Among 9 crystals of space group Cmm2 that contain copper, we seek a crystal whose bulk modulus equals 176 GPa to within 6 GPa. Candidates are calculated one after the other with PET-OMat-S, using UPET.

From earlier calculations, the mean nearest-neighbour distance of the candidates is as follows.

\begin{tabular}{lr}
\hline
candidate & mean nearest-neighbour distance (Å) \\
\hline
TaCuAg2Te2S2 & 2.45 \\
MnCu3Se2S2 & 2.27 \\
NiCu3Se2S2 & 2.28 \\
Cu2AuAsSe2S2 & 2.36 \\
Co7Cu & 2.47 \\
Cu5Ir3 & 2.58 \\
NbCu3Te2S2 & 2.37 \\
KEuCu5Pd5 & 2.63 \\
TaCu3Te2S2 & 2.41 \\
\hline
\end{tabular}

Within crystals of space group Cmm2 that contain copper, those with a larger mean nearest-neighbour distance have in earlier results mostly shown a higher bulk modulus. The next candidate is chosen with this in mind.

The search begins with MnCu3Se2S2. Its bulk modulus is 31 GPa. Being below the target, the result points to a crystal with a larger mean nearest-neighbour distance. For Cu5Ir3, with 2.58 Å, the calculation gives 198 GPa. Too high a result calls for a smaller mean nearest-neighbour distance. The candidate TaCuAg2Te2S2, at 2.45 Å, gives 25 GPa. The result falls short of the target. The next candidate is therefore Co7Cu, whose mean nearest-neighbour distance is larger at 2.47 Å. Its result is 176 GPa. Since this crystal matches the target of 176 GPa, the search concludes with it.